The aim is to find the pressure that brings the volume per atom of C (diamond) to 5.630 Å³, with a tolerance of 0.005 Å³. Runs were done with PBE in VASP 6.6.1. Calculations can be carried out at 0, 2, 4, 6 and 8 GPa only.

A first calculation was made at 6 GPa, giving 5.619 Å³. The value so far is too low. Since pressure lowers the volume per atom, the next run uses 2 GPa, which gives 5.669 Å³. The target is bracketed by 2 GPa and 6 GPa. At 4 GPa, which lies between them, 5.644 Å³ is obtained. No available setting reaches the target of 5.630 Å³ within tolerance. It is bracketed by the neighbouring settings 4 GPa and 6 GPa, of which 6 GPa is closer, with 5.619 Å³. From a straight line between the two results, the target would be met at about 5.1 GPa.

The table below lists every run mentioned above, in the sequence in which the runs were made.

```
pressure (GPa)  volume per atom (Å³)
6                              5.619
2                              5.669
4                              5.644
```